### Which of the crystals of space group Cc meets a set band gap

The aim was to find which of 8 crystals of space group Cc had a band gap of 0.97 eV, within 0.20 eV. The band gap was calculated for one candidate at a time with PBE+D3 in GPAW 26.7.0. Structure relaxation had been done earlier with PBE. Known values of the mean atomic mass for the candidates were as follows.

```
candidate  mean atomic mass (u)
Au2PbS3                     116
BaSeS                        83
LiPSe2                       49
Ga2Te3                      104
GaCuSeS                      61
InP3O9                       27
LiAsSe2                      60
AlP3O9                       20
```

The choice of candidates followed a trend seen in earlier results for crystals of space group Cc: where the mean atomic mass was higher, the band gap was mostly smaller.

The first candidate was InP3O9, with a calculated band gap of 4.41 eV.

Since the value exceeded the target, BaSeS was chosen for its higher mean atomic mass of 83 u. Its result was 1.07 eV.

With this result inside the tolerance, the crystal was identified and no further candidates were examined. The search used two runs.